Which of these 12 crystals that contain cobalt has a Debye temperature of 321.46 K, within 6.00 K? I answered this with EAM calculations in LAMMPS, one candidate after another. I list the volume per atom of each candidate here, as known from earlier calculations.

```json
[
  {"candidate": "Co6NiAg", "structure": "P-6m2", "volume per atom (Å³)": 11.976},
  {"candidate": "Fe2CoNi2", "structure": "R3m", "volume per atom (Å³)": 11.197},
  {"candidate": "Co4NiCu", "structure": "Cm", "volume per atom (Å³)": 11.215},
  {"candidate": "CoCuAu2", "structure": "C2/m", "volume per atom (Å³)": 14.382},
  {"candidate": "Ta2Co9Mo", "structure": "R3m", "volume per atom (Å³)": 12.204},
  {"candidate": "Co3PdPt2", "structure": "P3m1", "volume per atom (Å³)": 13.183},
  {"candidate": "Ta3AlCo8", "structure": "C2/m", "volume per atom (Å³)": 12.649},
  {"candidate": "Co3Ni3Pd2", "structure": "Pm", "volume per atom (Å³)": 12.159},
  {"candidate": "Fe3CoNi2", "structure": "C2/m", "volume per atom (Å³)": 11.358},
  {"candidate": "CoNiPd2", "structure": "Pmm2", "volume per atom (Å³)": 13.152},
  {"candidate": "Co2Ni2Cu", "structure": "R-3m", "volume per atom (Å³)": 11.162},
  {"candidate": "FeCoNi4Pt6", "structure": "I4/mmm", "volume per atom (Å³)": 12.686}
]
```

In earlier results for crystals that contain cobalt, the volume per atom and the Debye temperature mostly move in opposite directions, with a larger volume per atom usually meaning a lower Debye temperature. This guides my choice.

My first calculation is for Co3PdPt2. The result is 306.82 K. The result is too low. Next is CoNiPd2, whose volume per atom is smaller at 13.152 Å³, and it gives 311.93 K. The value falls short, so the next candidate is FeCoNi4Pt6, with the smaller volume per atom of 12.686 Å³. I get 267.93 K. FeCoNi4Pt6 did not behave as the rule of thumb predicts and moved the value away from the target. I conclude that the volume per atom is not everything and continue. To bring the value up I go to a smaller volume per atom: Co6NiAg at 11.976 Å³ gives 360.17 K. The last two results define a straight line that reaches the target at a volume per atom of about 12.274 Å³. Of the candidates not yet calculated, Ta2Co9Mo (12.204 Å³) is closest, and its result is 324.45 K. That matches the target of 321.46 K, so the search ends here after five runs.